**Solving for biaxial strain in the (0001) plane at a prescribed mean nearest-neighbour distance of TiSe2 (CdI2 type)**

The biaxial strain in the (0001) plane is sought at which the mean nearest-neighbour distance of TiSe2 (CdI2 type) comes to 2.495 Å, within 0.001 Å. The mean nearest-neighbour distance is calculated with LDA in CP2K. Restriction: the setting is limited to -3.6, -2.4, -1.2 and 0 %.

Run 1 (-3.6 %): 2.493 Å. The value is too low. Given that stretching a crystal usually moves its atoms apart, the appropriate next setting is -1.2 %. The run with -1.2 % gives 2.508 Å. Target bracketed by -3.6 % and -1.2 %. Next: -2.4 %, giving 2.500 Å. Search ended without a match. Adjacent settings -3.6 % and -2.4 % bracket 2.495 Å, yet neither is within the tolerance. The nearer result is that of -3.6 %, 2.493 Å. By linear interpolation, the target would be reached at about -3.3 %.